**Finding the biaxial strain in the (001) plane that gives LaTeO (Cmce) a target mean nearest-neighbour distance**

Here we search for the biaxial strain in the (001) plane that brings the mean nearest-neighbour distance of LaTeO (Cmce) to 2.553 Å within 0.001 Å, using PBEsol in VASP. Only 0, +0.5, +1 and +1.5 % can be chosen as settings for a run.

The first run, at 0 %, gives 2.550 Å. At this point the value is too low. Recall that stretching a crystal usually moves its atoms apart. Following this, we move to +0.5 %, which gives 2.554 Å. This is close enough to 2.553 Å, so the search is complete after two runs. By interpolation, the setting for exactly 2.553 Å is about +0.375 %.